A screen of crystals of space group Cm for a target minimum direct gap

Candidates are calculated one after another until one has a minimum direct gap of 1.42 eV, within 0.10 eV. The pool holds 11 crystals of space group Cm. The method is PBE in FLEUR. Already known for all candidates is the mean atomic mass. It appears in the table.

```
candidate   mean atomic mass (u)
MgZnCd2Te4                103.11
Ga3AlN4                    36.52
La3LuO6                    68.77
ScAlGa2O6                  30.74
AlGaInP3                   50.74
La3YO6                     60.16
Ge2TeS                     76.23
ScInN2                     46.95
SnPb2SeS2                 112.70
Zn4TeS3                    60.66
MgZn5O6                    37.27
```

Earlier results for crystals of space group Cm show a trend. Those with a higher mean atomic mass mostly have a smaller minimum direct gap. This guides the choice of candidate. The search starts with Ge2TeS. The result is 0.73 eV. A result that is too low calls for a lower mean atomic mass. The candidate Zn4TeS3 has 60.66 u. It yields 0.81 eV. This is below the target. The next candidate should have a lower mean atomic mass. The choice is ScInN2 (46.95 u), which gives 1.50 eV. This result meets the target of 1.42 eV. The search ends with this crystal.